## Search over biaxial strain in the (001) plane for a target volume per atom in Zn3CdTe3S (Pm)

Calculations with Stillinger-Weber in LAMMPS 22 Jul 2025 were used to determine at which biaxial strain in the (001) plane the volume per atom of Zn3CdTe3S (Pm) comes to 27.082 Å³, within 0.040 Å³. Runs are available at -1, 0, +1 and +2 % and at no other settings, which means the setting in question can only be one of these.

A first calculation at +2 % yields 27.911 Å³.

It is known that stretching a crystal usually gives it more volume. With the current value too high, this pointed the search toward 0 %, and the run there gave 27.357 Å³.

Drawing a straight line through the two most recent points puts the target at roughly -1.0 %, and the run at -1 %, the nearest available setting, yields 27.073 Å³.

Since the value is within the tolerance, the search ends at this run, having used three runs in total.

For reference, the runs discussed so far are listed below in chronological order.

```
strain (%)  volume per atom (Å³)
2                         27.911
0                         27.357
-1                        27.073
```